# Screening crystals of two elements for a given density of states near the Fermi level

This section identifies which of 8 crystals of two elements reaches a density of states near the Fermi level of 0.35 states/eV per atom to within 0.02 states/eV per atom. Each candidate is calculated in turn with rSCAN in Quantum ESPRESSO. All structures used here were relaxed beforehand with PBE. Below, each candidate is listed with its known mean atomic mass.

| candidate | structure | mean atomic mass (u) |
|---|---|---|
| NiPd | R-3m | 82.6 |
| NbC | zinc blende | 52.5 |
| TiCo | CsCl type | 53.4 |
| MoC2 | P6_222 | 40.0 |
| VSi | Cmmm | 39.5 |
| RuMo | P3m1 | 98.5 |
| AlCo | CsCl type | 43.0 |
| NiPd | C2/m | 82.6 |

The choice of candidates follows a trend from earlier results for crystals of two elements: a higher mean atomic mass mostly comes with a higher density of states near the Fermi level.

NiPd (R-3m) is calculated first and gives a density of states near the Fermi level of 0.92 states/eV per atom. The value is too high. We therefore turn to AlCo, whose mean atomic mass is lower at 43.0 u, and obtain 0.38 states/eV per atom. A straight line through the two most recent results meets the target at a mean atomic mass near 40.8 u. The nearest remaining candidate, MoC2 with 40.0 u, gives 0.36 states/eV per atom. This crystal meets the target, and no further candidates are examined.